**Which of the films with (11-20) faces that contain copper has the wanted work function**

We search 11 films with (11-20) faces that contain copper for a work function of 4.53 eV, with a tolerance of 0.07 eV. Candidates are calculated one by one using r2SCAN in the unnamed code.

Known values of the mean nearest-neighbour distance from earlier calculations are given for all candidates in the table below.

```
candidate,crystal structure,film,mean nearest-neighbour distance (Å)
ScInCu(11-20),P6_3/mmc,4.5 Å,2.726
CuBi(11-20),NiAs type,6.6 Å,2.661
La2CoCuO6(11-20),R-3,5.5 Å,1.941
Al3Ga3Cu3Ir(11-20),–,"8 Å, Ga at the surface",2.452
CuAuSn2(11-20),P312,11.0 Å,2.642
Al4CuPt(11-20),R-3m,4.1 Å,2.430
AlCu(11-20),R-3m,6.9 Å,2.528
CuGeAsSe(11-20),R3m,5.9 Å,2.374
ThCu2(11-20),P6/mmm,10.8 Å,2.657
Sr5Al3Cu2Ge5(11-20),–,"11 Å, Cu at the surface",2.651
CuSiAsS(11-20),R3m,5.6 Å,2.212
```

Earlier results for films with (11-20) faces that contain copper show that those with a larger mean nearest-neighbour distance mostly have a smaller work function. This guides the choice of the next candidate.

First we calculate La2CoCuO6(11-20): the work function is 5.36 eV. Since the value is above the target, the next choice is CuSiAsS(11-20), whose mean nearest-neighbour distance is larger at 2.212 Å. The result is 5.37 eV. Against expectation, CuSiAsS(11-20) moved the result away from the target. The mean nearest-neighbour distance alone does not decide, and the search continues. Since the value is above the target, the next choice is AlCu(11-20), whose mean nearest-neighbour distance is larger at 2.528 Å. The result is 4.48 eV. The result for AlCu(11-20) is 4.48 eV. This meets the target, and the search is complete.